**Finding the strain along [110] under uniaxial stress at which Al10CuPt4 (I4/mmm) reaches a target transverse strain**

To find the strain along [110] under uniaxial stress that brings the transverse strain of Al10CuPt4 (I4/mmm) to -0.5 % (tolerance 0.1 %), we ran a series of EAM calculations in LAMMPS. Within this study, runs can be made at -2.4, -1.2, +1.2 and +2.4 % and at no other setting.

We started at -2.4 %, which gives 1.1 %.

At this stage the result was too high. It is known that a crystal that is stretched in one direction usually shrinks across it, so +1.2 % was chosen next, giving -0.5 %.

The result agrees with the target of -0.5 % within the tolerance, so the search stopped here.